Which biaxial strain in the (0001) plane brings the mean nearest-neighbour distance of SiC (P6_3mc) to a set value

At which biaxial strain in the (0001) plane does SiC (P6_3mc) have a mean nearest-neighbour distance of 1.9041 Å, within 0.0010 Å? To find out, we run MACE-MPA-0 calculations in MACE at several settings. Calculations are available only at 0, +1.5, +3 and +4.5 %, so the answer has to be chosen from among these settings.

A first calculation at 0 % yields 1.9000 Å.

We know that stretching a crystal usually moves its atoms apart. With the value so far too low, this tells us to continue with +1.5 %, and that run yields 1.9072 Å. No available setting meets the tolerance. The settings 0 % and +1.5 % are neighbours and their results bracket 1.9041 Å, but both miss it by too much. The best we can offer is +1.5 %, which gives 1.9072 Å, while linear interpolation between the two places the target at roughly +0.9 %.